Which of these 9 crystals that contain silver has a maximum zone-centre phonon frequency without LO shift of 211.07 cm⁻¹, within 5.00 cm⁻¹? To find out, we calculate the maximum zone-centre phonon frequency without LO shift candidate by candidate, with PET-MAD-S 1.6 in UPET.

The following table shows the mean atomic mass for all candidates, taken as known.

```
candidate          mean atomic mass (u)
AgSn2As2 (R-3m)                   99.03
ZnAgPt2 (Pmmm)                   140.85
Ca4Li2CdAg (R-3m)                 49.31
Cu4AgSn (F-43m)                   80.13
AgSiPb (P6_3/mmc)                114.38
Ag3AsSe4 (I-42m)                  89.30
AgMo3 (P2/m)                      98.93
InCu2Ag (P3m1)                    87.45
AlGaAg2O4 (P-3m1)                 47.06
```

In earlier results for crystals that contain silver, crystals whose mean atomic mass is higher mostly have a maximum zone-centre phonon frequency without LO shift that is lower. This gives us a reasonable order in which to try the candidates.

1. We start the search with ZnAgPt2 and obtain 188.59 cm⁻¹.
2. We are below the target, and a crystal with a lower mean atomic mass comes next: AgSiPb, at 114.38 u. Its result is 212.43 cm⁻¹.

With this, the target of 211.07 cm⁻¹ is met, and the search among the crystals ends.